# Using the strain along [001] under uniaxial stress to reach a given density for W2Si3Ge (Cm)

The task is to find the strain along [001] under uniaxial stress at which W2Si3Ge (Cm) has a density of 10.49 g/cm³, within 0.01 g/cm³. The calculations are carried out with PBEsol in VASP 6.6.1. The runs are restricted to -1, 0, +1 and +2 %, and no other settings can be used.

The first run, at 0 %, gives 10.55 g/cm³.

The value so far is too high. Since stretching a crystal usually lowers its density, the next setting should be +1 %, which gives 10.49 g/cm³. That is within the tolerance, so the search finishes after two runs.